It was to be found at which pressure the lattice parameter c of La2LuAl3O9 (Cmmm) comes to 3.736 Å, within 0.002 Å. For this, calculations were run with PBE in VASP. Runs can only be carried out at the following settings: 0, 2.5, 5 and 7.5 GPa.

A first run was made at 0 GPa and gave 3.766 Å.

It is known that pressure usually shortens the lattice parameters. With the current value too high, the search was therefore moved to 2.5 GPa, where 3.750 Å was found.

A straight line through the last two runs reaches the target at about 4.7 GPa. The nearest available setting, 5 GPa, was run next and gave 3.735 Å.

This agrees with the target of 3.736 Å within the tolerance. In total, three runs were made.